A crystal with a band gap of 3.507 eV, within 0.200 eV, was searched for among 11 crystals that contain magnesium. To this end, the band gap was computed with VASP 6.6.1, using SCAN, for one candidate at a time. All calculations were performed on geometries previously relaxed with PBE. The candidates are listed below together with their known mean atomic mass.

```
candidate   structure  mean atomic mass (u)
Mg4ZnO5          Immm                  24.3
MgPt            P2_13                 109.7
MgSiO3            R3c                  20.1
Sr3MgNb2O9      P-3m1                  41.1
LaMg2NbO6        C2/m                  37.6
MgZnGe2O6          R3                  33.1
MgCdSn2O4        P3m1                  54.8
Ba3Mg2Bi3       P-4m2                 135.9
Li2MgTa2O7     I4/mmm                  42.7
MgZnO2           R-3m                  30.4
MgAlGaO4          R3m                  26.4
```

Earlier results for crystals that contain magnesium show that those with a higher mean atomic mass mostly have a smaller band gap. This trend was used to guide the choice of candidates.

Initially, MgPt was calculated, and its band gap was found to be 0.000 eV. This result is too low, so a crystal with a lower mean atomic mass was chosen next: LaMg2NbO6, whose mean atomic mass is 37.6 u. It gave 3.371 eV. Agreement within the tolerance was thereby obtained, and the search among the crystals was ended after two runs.